### Choosing among crystals of four elements by mean nearest-neighbour distance

Which crystal has a mean nearest-neighbour distance of 2.06 Å, within 0.01 Å? There are 11 crystals of four elements to choose from. We calculate the mean nearest-neighbour distance for one at a time, with CHGNet 0.3.0 in the chgnet package.

The mean atomic mass of each candidate is already known. It is listed below.

```json
[
  {"candidate": "Ba2TaFeO6 (Fm-3m)", "mean atomic mass (u)": 60.74},
  {"candidate": "HfTi2WO8 (P-4m2)", "mean atomic mass (u)": 48.84},
  {"candidate": "MgMoPb2O6 (I4/m)", "mean atomic mass (u)": 63.06},
  {"candidate": "YScAl2O6 (P-3m1)", "mean atomic mass (u)": 28.38},
  {"candidate": "Al2GaIn5N8 (Cm)", "mean atomic mass (u)": 50.62},
  {"candidate": "HfTi2NbO8 (Cmmm)", "mean atomic mass (u)": 41.26},
  {"candidate": "Y2TaN3O (Immm)", "mean atomic mass (u)": 59.54},
  {"candidate": "Ba3ZrTi2O9 (P4mm)", "mean atomic mass (u)": 49.53},
  {"candidate": "BaSrMn2O6 (P-6m2)", "mean atomic mass (u)": 43.08},
  {"candidate": "GaCuAg5Sn (Pmm2)", "mean atomic mass (u)": 98.92},
  {"candidate": "Ba2TaIrO6 (P4/mmm)", "mean atomic mass (u)": 74.38}
]
```

For crystals of four elements, earlier results link the two properties: a higher mean atomic mass mostly comes with a larger mean nearest-neighbour distance. This tells us which candidate to try.

First we calculate HfTi2WO8. This gives 2.00 Å.

This is too low. So we pick a crystal with a higher mean atomic mass: Al2GaIn5N8, with 50.62 u. It gives 2.02 Å.

The value falls short of the target. Next is Y2TaN3O, with a higher mean atomic mass, namely 59.54 u. The calculation gives 2.06 Å.

The search ends here, since this crystal is the one we looked for.